TiO2 (I4_1/amd): minimum optical phonon frequency against biaxial strain in the (100) plane

This search varies the biaxial strain in the (100) plane for TiO2 (I4_1/amd). The target is a minimum optical phonon frequency of 77.0 cm⁻¹, give or take 9.0 cm⁻¹. The calculations use PBEsol in the unnamed code. We can run at -3, -2, -1 and 0 %. No other settings are possible.

First run: at -3 %, the value is 61.1 cm⁻¹. The first run at an extreme setting gave a value that was too low. This leaves settings on one side only. We therefore try -2 %. The result is 105.8 cm⁻¹. Neither -3 % nor -2 % gives a result within the tolerance. Their results lie on either side of 77.0 cm⁻¹. Of the two, -3 % comes closer, with 61.1 cm⁻¹. A straight line through both results meets the target at about -2.6 %.